### Selection of a crystal with a specified mean nearest-neighbour distance from crystals of space group R3m

Among 15 crystals of space group R3m, one with a mean nearest-neighbour distance of 2.57 Å, within 0.03 Å, was sought. The mean nearest-neighbour distance was calculated for one candidate at a time with the unnamed plane-wave code at the r2SCAN+D4 level. For all candidates, the mean atomic mass was known beforehand. The values are given below.

<table>
<tr><th>candidate</th><th>mean atomic mass (u)</th></tr>
<tr><td>Ga2In5P7</td><td>66.5</td></tr>
<tr><td>CdHgS2</td><td>94.3</td></tr>
<tr><td>Cd2PCl</td><td>72.8</td></tr>
<tr><td>AgBiAsI</td><td>129.7</td></tr>
<tr><td>Al4GaAsP4</td><td>37.6</td></tr>
<tr><td>Al5As2P3</td><td>37.8</td></tr>
<tr><td>Rb2IBrO6</td><td>47.4</td></tr>
<tr><td>In2TeSe</td><td>109.1</td></tr>
<tr><td>MgSe</td><td>51.6</td></tr>
<tr><td>AgBiPI</td><td>118.7</td></tr>
<tr><td>AlGa3As2P2</td><td>56.0</td></tr>
<tr><td>InBAs2</td><td>68.9</td></tr>
<tr><td>GaAlP2</td><td>39.7</td></tr>
<tr><td>KClO3</td><td>24.5</td></tr>
<tr><td>Ga7As6P</td><td>69.2</td></tr>
</table>

Since, for crystals of space group R3m, a higher mean atomic mass has mostly been accompanied by a larger mean nearest-neighbour distance in earlier results, candidates are chosen with this in view.

The search was started with Cd2PCl. Its mean nearest-neighbour distance was found to be 2.53 Å.

The value falls short of the target. Accordingly, CdHgS2, whose mean atomic mass is higher at 94.3 u, was calculated next and yielded 2.54 Å.

The target of 2.57 Å is thus met within the tolerance, and the search is concluded after two runs.